Which share of N replaced by C gives Al5GaN6 (Cm) the wanted maximum gap near the Fermi level

Target: a maximum gap near the Fermi level of 2.97 eV ± 0.02 eV for Al5GaN6 (Cm), by adjusting the share of N replaced by C. Calculations: LDA, CP2K. The geometries used here were relaxed with PBE in a separate step. The calculations can be run at 0, 5.56, 8.33 and 16.67 % and at no other settings.

A first run at 16.67 % yields 2.42 eV. Since the first run already sat at the end of the range and fell short of the target, only settings on one side are left. Next is 5.56 %: 2.97 eV. With this result inside the tolerance, the search is complete.